Al2Ga3InAs6 (P31m): biaxial strain in the (0001) plane for a specified mean nearest-neighbour distance

This search finds the biaxial strain in the (0001) plane for which Al2Ga3InAs6 (P31m) reaches a mean nearest-neighbour distance of 2.4408 Å, with a tolerance of 0.0020 Å. Runs use GFN1-xTB in tblite. The available settings are limited to -0.8, 0, +0.8 and +1.6 %. No other values can be run.

At 0 %, the result is 2.4367 Å. The value is too low. Since stretching a crystal usually moves its atoms apart, the next run uses +1.6 %, which gives 2.4518 Å. A linear estimate from the last two runs puts the target at about +0.43 %. The run at +0.8 %, the closest setting, gives 2.4457 Å. Look at 0 % and +0.8 %. No other setting lies between them. The target of 2.4408 Å falls between their results. But both results miss the tolerance. So the search ends with 0 % as the closest, at 2.4367 Å. Drawing a straight line between the two results gives about +0.36 %.